The runs below search for the strain along [0001] under uniaxial stress that gives Li4NiHg2Sn (R3m) a mean nearest-neighbour distance of 2.6411 Å, allowing 0.0007 Å either way. They were done with r2SCAN in VASP. The data set contains runs for -0.8, 0, +0.8 and +1.6 %, and for no other settings.

The first run, at −0.8 %, gives 2.6367 Å.

So far the value is too low. It is known that stretching a crystal usually moves its atoms apart. This points to +0.8 % as the next setting, and the run there gives 2.6447 Å.

A linear estimate from the last two runs gives about +0.08 %. The next run is therefore at 0 %, the nearest available setting, and the result is 2.6408 Å.

This meets the target of 2.6411 Å within the tolerance. The search took three runs in total.